The question is at which biaxial strain in the (001) plane the density of states near the Fermi level of CoSe (P4/nmm) reaches 1.109 states/eV per atom, within 0.010 states/eV per atom. I approached it with LDA calculations in Quantum ESPRESSO. Calculations can only be run at the following settings: -2, -1, 0, +1 and +2 %.

At 0 %, the calculation gives 1.034 states/eV per atom. Because the result is too low and the trend is not yet known, I ran a second calculation at -1 %. The result was 0.959 states/eV per atom. Linearly, the target would be reached at about +1.0 %. The nearest setting available is +1 %, and it yields 1.111 states/eV per atom. This meets the target within the tolerance. The search is complete after three runs.

The full set of runs, in the order in which they were carried out, is given below.

```
strain (%)  DOS within 0.2 eV of the Fermi level (states/eV per atom)
0                                                               1.034
-1                                                              0.959
1                                                               1.111
```